At which pressure does the mean nearest-neighbour distance of HfVW2N2 (P4mm) reach 2.1097 Å, within 0.0007 Å? This is answered here by calculations with LDA in VASP. For reference, the available settings are 0, 2, 4, 6 and 8 GPa, and no others.

A first run is made at 0 GPa. The result is 2.1192 Å.

A value that is too high calls for a change of setting, and pressure usually brings the atoms closer together. The next choice is 4 GPa, with a result of 2.1119 Å.

A straight line through the last two runs reaches the target at about 5.2 GPa. The nearest available setting is 6 GPa, which gives 2.1084 Å.

No setting meets the target of 2.1097 Å. The neighbouring settings 4 GPa and 6 GPa give results on either side of it, and both fall outside the tolerance. Of these, 6 GPa comes closest at 2.1084 Å. Interpolating linearly, the target would be reached at about 5.3 GPa.